At which pressure does K2Te (antifluorite) have a mean nearest-neighbour distance of 3.362 Å? Tolerance 0.020 Å. Runs use r2SCAN in GPAW. The available settings are 0, 1, 2 and 4 GPa. Nothing in between can be run.

Run 1, at 0 GPa, gives 3.530 Å. So far the value is too high. We know that pressure usually brings the atoms closer together. That points to 2 GPa, which gives 3.406 Å.

Right direction, not far enough. Next: 4 GPa. It gives 3.323 Å. No setting meets the target. The target of 3.362 Å lies between the results for 2 GPa and 4 GPa. Neither result is within the tolerance. The closest is 4 GPa, with 3.323 Å. A straight line between the two results reaches 3.362 Å at about 3.1 GPa.